The search looks for the share of Zn replaced by Be that brings the refractive index of ZnSe (zinc blende) to 2.49 within 0.01, using r2SCAN calculations in the unnamed code. Calculations can be run at 0, 25, 50, 75 and 100 % and at no other settings.

The search starts at 100 % with a result of 2.36. The first run used an end of the available range and gave a value below the target. Only settings on one side remain, so 75 % is run next. It gives 2.40. From a straight line through the last two results, the target lies near 19 %. At 25 %, the closest available setting, the result is 2.48. This is within the tolerance, so the search ends.